### Locating the share of Y replaced by Sc at which YS (rock salt) reaches a target longitudinal speed of sound

Calculations with PET-OMAD-S in UPET 0.3.1 determine at which share of Y replaced by Sc the longitudinal speed of sound of YS (rock salt) comes to 5.5 km/s within 0.1 km/s. The available settings are limited to 0, 25, 50, 75 and 100 %.

Our starting point is 75 %, with a result of 6.5 km/s.
Since one run alone does not reveal the direction and the value is too high, we try 25 % next and obtain 5.8 km/s.
A linear estimate from the last two runs places the target near 4 %. We run the closest available setting, 0 %, and obtain 5.5 km/s.
This lies within the tolerance of the target, and the search ends here.